The question is this. Which of 14 crystals of space group R3m has an elastic constant C12 of 30.52 GPa, within 5.00 GPa? The elastic constant C12 is calculated for one candidate at a time, with SevenNet-l3i5 in SevenNet 0.13.0.

The volume per atom of each candidate is known from earlier calculations. The values are listed below.

```
candidate   volume per atom (Å³)
MgZn3SnO6                   12.3
SiGePbC                     18.6
Si3Sn7                      31.2
Li4CuAgSb2                  17.2
Mg3Al2O6                    10.8
AlAgAu                      17.3
B5SbAs4                     14.7
Zr7NbC4                     17.5
GaInSbP                     28.2
Zn3Cu2O5                    12.1
Mg2Zn2CdO5                  13.2
GaHgSbSe                    30.3
ZrHf4CN4                    12.0
Ti2Ta5SiC6                  11.8
```

The choice is guided by a trend. For crystals of space group R3m, those with a larger volume per atom mostly show a lower elastic constant C12.

We begin with Ti2Ta5SiC6. The result is 152.79 GPa.

The value is too high. A larger volume per atom is called for, so GaHgSbSe comes next (30.3 Å³). The result is 22.98 GPa.

Drawing a straight line through the last two points, we expect the target at a volume per atom of roughly 29.2 Å³. We take GaInSbP (28.2 Å³), the nearest remaining. The result is 25.84 GPa.

The search is complete after three runs. This is the crystal sought.